The question is which of 16 crystals of space group P1 reaches a band gap of 5.329 eV, with a tolerance of 0.200 eV. Candidates are calculated individually with r2SCAN in VASP. The calculations use geometries relaxed earlier with PBEsol. The following table gives the known mean atomic mass of each candidate.

| candidate | mean atomic mass (u) |
|---|---|
| Si3GeSnC | 47.9 |
| BaSrCd2As4O14 | 44.2 |
| SiSn3 | 96.1 |
| YScTa2O8 | 52.0 |
| Mg3Zn2CdO6 | 34.3 |
| Ga12BiSb2As3P6 | 70.8 |
| Fe4Sb3AsS4 | 66.0 |
| Al12BiSb2As3P6 | 49.5 |
| In12BiSb2As3P6 | 93.4 |
| Hg4Te2SeS | 146.1 |
| NaCa2LiSi2H2O8 | 18.5 |
| BaPb2As2O8 | 63.8 |
| In4SbAsP2 | 89.7 |
| ScInSiGeO7 | 33.9 |
| YAl2Ga2InN6 | 40.1 |
| Ba4SiGe3O12 | 49.4 |

The candidates are crystals of space group P1. For such crystals of space group P1, earlier results link a higher mean atomic mass with a smaller band gap in most cases. The choice relies on this link.

1. For the first candidate, YAl2Ga2InN6, the band gap comes out as 2.398 eV.
2. The value falls short of the target, so the search moves to a lower mean atomic mass. NaCa2LiSi2H2O8, at 18.5 u, gives 5.462 eV.

NaCa2LiSi2H2O8 meets the target with 5.462 eV, after two runs in total.